**How a crystal with a target electron affinity is picked out from single layers that contain tellurium**

Here it is shown how one of 8 single layers that contain tellurium can be found with an electron affinity within 0.040 eV of 3.663 eV. Each calculation is made with PBE in GPAW and covers a single candidate. A different method, r2SCAN, had been used to relax the crystal structures before these calculations were made. The band gap of each candidate is known from earlier calculations and is listed in the following table.

```
candidate,band gap (eV)
GaTe,1.52
Ga2InTe3,1.51
VReTe4,0.62
InTe,1.46
GaInTe2,1.52
Bi2Sb4Te3Se6,0.73
GaIn5Te6,1.44
In2Sb4Te3Se6,0.32
```

For single layers that contain tellurium, the band gap and the electron affinity have mostly moved in opposite directions in earlier results: a larger band gap went with a smaller electron affinity. The next candidate is chosen on this basis.

First, In2Sb4Te3Se6 is calculated, and a value of 4.865 eV is found. A larger band gap should bring the value down, so GaIn5Te6 is chosen, with 1.44 eV. Its result is 3.680 eV. This result lies within the tolerance, and the search among the crystals is stopped here after two runs.